**Biaxial strain in the (0001) plane as a control on the density of MgZnPI (P3m1)**

At which biaxial strain in the (0001) plane does the density of MgZnPI (P3m1) come to 3.527 g/cm³, within 0.009 g/cm³? Calculations with PET-OMat-S in UPET are used to answer this. The available settings were limited to -0.8, 0, +0.8 and +1.6 %.

Starting at -0.8 %, the calculation gives 3.545 g/cm³. The value so far is too high. Since stretching a crystal usually lowers its density, the next setting is 0 %, which gives 3.500 g/cm³. Between -0.8 % and 0 %, two neighbouring settings, the result passes through 3.527 g/cm³, but neither one lies within the tolerance. The nearest result is 3.545 g/cm³ for -0.8 %. A straight line between them would reach the target at roughly -0.48 %.